Looking for the biaxial strain in the (0001) plane that puts the mean nearest-neighbour distance of WMoSeS3 (P3m1) at 2.449 Å to within 0.001 Å, using PBE+D3(BJ) calculations in GPAW 26.7.0. The available settings are limited to -2, -1, 0, +1 and +2 %, and the answer must be sought among these.

Starting point 0 %, result 2.435 Å. +2 % is the next setting to try, since the current value is too low and stretching a crystal usually moves its atoms apart. It comes out at 2.449 Å. That is within the tolerance, so the search stops here after two runs.